## Finding the pressure that gives ScInN2 (R-3m) a chosen volume per atom

The question is at which pressure the volume per atom of ScInN2 (R-3m) reaches 11.51 Å³, within 0.02 Å³. Calculations with PBEsol in the unnamed plane-wave code answer it. Values can be obtained at 0, 2, 4 and 6 GPa, but not in between.

The search starts at 0 GPa. This gives 11.84 Å³. The result so far is too high. Since pressure lowers the volume per atom, the next setting is 4 GPa. It gives 11.61 Å³. A straight line through the last two runs reaches the target at about 5.7 GPa. The nearest setting available is 6 GPa. It gives 11.51 Å³. At 6 GPa, the value is 11.51 Å³. This meets the target.

Every run described so far appears in the table below, in the order in which it was done.

| pressure (GPa) | volume per atom (Å³) |
|---|---|
| 0 | 11.84 |
| 4 | 11.61 |
| 6 | 11.51 |